This search targets a band gap of 4.51 eV (within 0.01 eV) for NaCNO (R3m), varying the pressure. All runs use WC in Quantum ESPRESSO. Runs can be performed at 0, 2, 4 and 8 GPa, but not at any intermediate setting.

Our first run is at 4 GPa and gives 4.53 eV. That is above the target. A second run, at 8 GPa, gives 4.56 eV and shows the direction. Fitting a straight line to the last two runs gives about 1.3 GPa. Running at 2 GPa, the nearest setting, yields 4.51 eV. This lies within the tolerance, which completes the search.